# A target minimum direct gap among crystals that contain tin

Among 11 crystals that contain tin, we look for one with a minimum direct gap of 2.18 eV, to within 0.10 eV. Candidates are calculated one after another with PBE0@PBE in GPAW 26.7.0. The crystal structures had been relaxed with PBEsol beforehand. The following table lists the mean atomic mass of the candidates, which is known beforehand.

```
candidate	mean atomic mass (u)
SiSn (zinc blende)	73.4
Hf2SiSnO8 (I-4m2)	52.6
Li2CdSnS4 (Pmn2_1)	46.7
SnPbBi2O6 (R32)	84.0
MgCdSn2O6 (R3)	47.0
SnF2 (P2_12_12_1)	52.2
PtSnS4 (Imma)	73.7
Zn2Sn3O8 (C2/m)	47.3
CdSnO3 (R-3)	55.8
Sn3N4 (Fd-3m)	58.9
BaAl2SnO6 (I-42m)	40.6
```

In earlier results for crystals that contain tin, the mean atomic mass and the minimum direct gap mostly move in opposite directions: a higher mean atomic mass, a smaller minimum direct gap. This trend guides the search among the candidates. The search begins with Li2CdSnS4, which gives 3.74 eV. Since the value exceeds the target, we move to a higher mean atomic mass and take Sn3N4, whose mean atomic mass is 58.9 u. The result is 2.21 eV. The result is within the tolerance, so this is the crystal that was looked for.